## Ionisation energy across films with (11-20) faces: finding a crystal with a set value

Problem: which of 16 films with (11-20) faces has an ionisation energy of 6.4 eV, within 0.1 eV? The ionisation energy is calculated for one candidate at a time with PBEsol in the unnamed plane-wave code. Before starting, we collect the band gap of each candidate from earlier calculations in a table.

<table>
<tr><th>candidate</th><th>crystal structure</th><th>film</th><th>band gap (eV)</th></tr>
<tr><td>Be3CdSeS3(11-20)</td><td>R3m</td><td>3.6 Å</td><td>3.251</td></tr>
<tr><td>GaCdSbSe(11-20)</td><td>R3m</td><td>10.8 Å</td><td>1.035</td></tr>
<tr><td>ScZnInO4(11-20)</td><td>R3m</td><td>5.1 Å</td><td>1.749</td></tr>
<tr><td>SiGe2Pb(11-20)</td><td>P3m1</td><td>4.2 Å</td><td>0.378</td></tr>
<tr><td>ZnTe(11-20)</td><td>P6_422</td><td>9.2 Å</td><td>0.491</td></tr>
<tr><td>Al4Sb3As(11-20)</td><td>R3m</td><td>4.3 Å</td><td>1.481</td></tr>
<tr><td>AlIn4As2P3(11-20)</td><td>R3m</td><td>8.3 Å</td><td>1.224</td></tr>
<tr><td>CdTe(11-20)</td><td>wurtzite</td><td>11.5 Å</td><td>1.496</td></tr>
<tr><td>SrBiSbO6(11-20)</td><td>P312</td><td>8.2 Å</td><td>1.024</td></tr>
<tr><td>Al2In2P3N(11-20)</td><td>P3m1</td><td>9.6 Å</td><td>0.844</td></tr>
<tr><td>ZrSiC2(11-20)</td><td>P3m1</td><td>6.6 Å</td><td>0.229</td></tr>
<tr><td>CaSnO3(11-20)</td><td>R-3</td><td>11.0 Å</td><td>2.330</td></tr>
<tr><td>MgTe(11-20)</td><td>NiAs type</td><td>8.4 Å</td><td>1.559</td></tr>
<tr><td>ScAlGaN3(11-20)</td><td>P3m1</td><td>4.8 Å</td><td>1.396</td></tr>
<tr><td>MgZnCd2S4(11-20)</td><td>P3m1</td><td>8.0 Å</td><td>2.232</td></tr>
<tr><td>Zn5Te3S2(11-20)</td><td>R3m</td><td>8.2 Å</td><td>1.835</td></tr>
</table>

For films with (11-20) faces, a larger band gap mostly goes with a higher ionisation energy, as earlier results show. We use this to choose.

To start, we take Zn5Te3S2(11-20), which gives 5.4 eV. As the value falls short of the target, the next candidate should have a larger band gap. This is Be3CdSeS3(11-20), at 3.251 eV, which gives 6.5 eV. Here we have found the crystal in question, and no further run is needed.